The aim is to find the pressure at which NiRuSi2 (P4/mmm) has a mean nearest-neighbour distance of 2.479 Å to within 0.001 Å, using PET-OMat-S in UPET 0.3.1. The settings open to us are limited to 0, 1.5, 3 and 6 GPa.

A first calculation at 3 GPa yields 2.467 Å. The value so far is too low. Since pressure usually brings the atoms closer together, the next run uses 0 GPa, which gives 2.480 Å. That is within the tolerance of the target, so the search stops here.